Among 10 films with (110) faces that contain iridium, a crystal is sought whose work function lies within 0.02 eV of 5.33 eV. The work function is obtained candidate by candidate from PBE calculations in VASP. For each candidate, the mean nearest-neighbour distance has been determined in earlier calculations. These values are as follows.

| candidate | crystal structure | film | mean nearest-neighbour distance (Å) |
|---|---|---|---|
| NiIr(110) | P4/mmm | 15.1 Å | 2.57 |
| CoIrMo2Si2(110) | – | 8 Å, Ir at the surface | 2.38 |
| RhIr(110) | Pmmm | 8.9 Å | 2.69 |
| Ni2AuIr(110) | Pmmm | 6.5 Å | 2.55 |
| Co3Ir(110) | Cmc2_1 | 13.1 Å | 2.49 |
| Co2NiIr(110) | Pmmm | 8.4 Å | 2.49 |
| Al3NiRhIr(110) | P4mm | 4.2 Å | 2.52 |
| HfIrSi2(110) | Pmn2_1 | 9.9 Å | 2.49 |
| IrRu(110) | P4/mmm | 7.7 Å | 2.61 |
| IrTe2(110) | C2/m | 9.3 Å | 2.58 |

Within films with (110) faces that contain iridium, earlier results suggest that the work function is mostly larger where the mean nearest-neighbour distance is larger. The candidates are chosen with this in mind. The first candidate is NiIr(110), whose work function comes out as 5.24 eV. As the value is too low, the search moved to a larger mean nearest-neighbour distance, taking IrRu(110) (2.61 Å). The outcome was 5.25 eV. The last result is too low, so a crystal with a larger mean nearest-neighbour distance was taken next: RhIr(110), with a mean nearest-neighbour distance of 2.69 Å. It gave 5.34 eV. As this agrees with the target of 5.33 eV, the crystal in question is the one sought, found after three runs.